Searching crystals of three elements for a target minimum direct gap

Using r2SCAN+rVV10 in the unnamed plane-wave code, candidates from 13 crystals of three elements are calculated one after the other until one has a minimum direct gap within 0.2 eV of 1.7 eV.

Known mean nearest-neighbour distances of the candidates, taken from earlier calculations:

| candidate | structure | mean nearest-neighbour distance (Å) |
|---|---|---|
| SrSeO3 | P2_1/m | 1.882 |
| Y2Si2O7 | C2/m | 1.738 |
| Y3AlN4 | R-3m | 2.329 |
| GeSb2Te4 | R-3m | 2.985 |
| HfZnO3 | R-3 | 2.028 |
| H4SeC7 | Pbca | 1.229 |
| Bi4Te3S3 | R3m | 2.956 |
| Bi2TeSe2 | R-3m | 2.943 |
| BiVO4 | P4/nbm | 1.849 |
| CaHfN2 | I4_1/amd | 2.217 |
| Nb4Cu2O11 | C2/m | 1.872 |
| GaBP2 | P-6m2 | 2.079 |
| Bi2Te2S | R-3m | 3.016 |

Among crystals of three elements, a larger mean nearest-neighbour distance has mostly gone with a smaller minimum direct gap in earlier results, so the choice is made with that in mind.

First candidate: Bi4Te3S3, with a minimum direct gap of 0.5 eV. Too low. Next is Y3AlN4, which has a smaller mean nearest-neighbour distance (2.329 Å), giving 1.6 eV. Found it. This crystal meets the tolerance after two runs.